**Searching crystals of space group C2/m for a wanted value of maximum zone-centre phonon frequency without LO shift**

We searched among 8 crystals of space group C2/m for one with a maximum zone-centre phonon frequency without LO shift of 459.5 cm⁻¹, within 10.0 cm⁻¹, calculating the maximum zone-centre phonon frequency without LO shift of one candidate at a time with PET-OMat-S+D3(BJ) in UPET 0.3.1.

Each candidate's mean nearest-neighbour distance had been calculated earlier. The values were as follows.

| candidate | mean nearest-neighbour distance (Å) |
|---|---|
| InTe | 2.87 |
| InS | 2.55 |
| InSe | 2.68 |
| InCuF4 | 2.06 |
| K2MgFeF6 | 2.18 |
| Y6ScGaN8 | 2.34 |
| MgZnCl4 | 2.48 |
| InBiSe3 | 2.77 |

Earlier data on crystals of space group C2/m showed a larger mean nearest-neighbour distance mostly paired with a lower maximum zone-centre phonon frequency without LO shift. The next candidate was chosen with this in mind. Starting with InS, we found a maximum zone-centre phonon frequency without LO shift of 286.8 cm⁻¹. Since the value was below the target, the search moved to a smaller mean nearest-neighbour distance with K2MgFeF6, at 2.18 Å, which gave 453.5 cm⁻¹. With the value inside the tolerance around the target of 459.5 cm⁻¹, this crystal was the answer, found after two runs.